The task is to find, among 8 crystals that contain lithium, a crystal whose density is 8.1 g/cm³ within 0.2 g/cm³. Each candidate is calculated in turn with PBEsol, using VASP.

The following table gives the known mean atomic mass for every candidate.

```
candidate            mean atomic mass (u)
LiTlGeF6 (F-43m)                       44
NaLiIr2O6 (R3)                         51
Li12ReMoN8 (P-4m2)                     22
Li2CO3 (C2/c)                          12
Na2Li2TaNb3O12 (R3)                    36
LiGaSeS (P2/c)                         47
LiAuTe (Cmcm)                         111
Li2VCo3O8 (R-3m)                       26
```

For crystals that contain lithium, earlier results link mean atomic mass and density: where the mean atomic mass is higher, the density is mostly higher. This trend guides the choice. The calculation for Li2CO3, the first candidate, gives 2.1 g/cm³. This is too low, so the next candidate has a higher mean atomic mass: LiAuTe, at 111 u. It gives 8.1 g/cm³. This is the crystal sought. It was found after two runs.